AlGaSeS (P3m1): finding the biaxial strain in the (0001) plane that gives a chosen mean nearest-neighbour distance

This search looks for the biaxial strain in the (0001) plane that brings the mean nearest-neighbour distance of AlGaSeS (P3m1) to 2.3794 Å, with a tolerance of 0.0010 Å, using MACE-MPA-0+D3(BJ) calculations run in MACE. The available settings for this search are -1.2, 0, +1.2 and +2.4 %, so the answer has to be taken from these alone.

A first calculation at 0 % gives a value of 2.3906 Å. With the value too high, the choice of the next setting follows from the fact that stretching a crystal usually moves its atoms apart. Accordingly, -1.2 % is tried next, and it yields 2.3799 Å. This is within the tolerance of the target, so the search ends here.